Goal: among 13 crystals of three elements, find one with a heat capacity at 300 K of 24.06 J/(K·mol of atoms) within 0.30 J/(K·mol of atoms). The heat capacity at 300 K is computed with PET-OMAD-S in UPET for one candidate after another.

I collected the volume per atom of the candidates from earlier calculations in the following table.

```
candidate  structure  volume per atom (Å³)
ScIn3N4        Pm-3m                 12.27
SrIn2H2        P-3m1                 18.68
SrCa3F8        Pm-3m                 13.91
AlIn2N3        P-3m1                 11.12
GaInP2         P-4m2                 22.67
ScInNi2      Heusler                 14.78
B3SbAs2         Imm2                 14.92
Al3GaO6           R3                  8.85
BeHgS2           R3m                 19.12
TiAl2B6         R-3m                  8.44
GaAgSe2        I-42d                 24.31
Al4AsP3        P-4m2                 21.04
Si3SnC4        P-43m                 11.57
```

For crystals of three elements, earlier results link a larger volume per atom to a higher heat capacity at 300 K in most cases. That guided which candidate I took.

The first calculation, for SrIn2H2, gives a heat capacity at 300 K of 19.34 J/(K·mol of atoms). That is too low, so the next candidate should have a larger volume per atom. I chose GaAgSe2, whose volume per atom is 24.31 Å³. It gives 23.96 J/(K·mol of atoms). That matches the target of 24.06 J/(K·mol of atoms), and the search ends after two runs.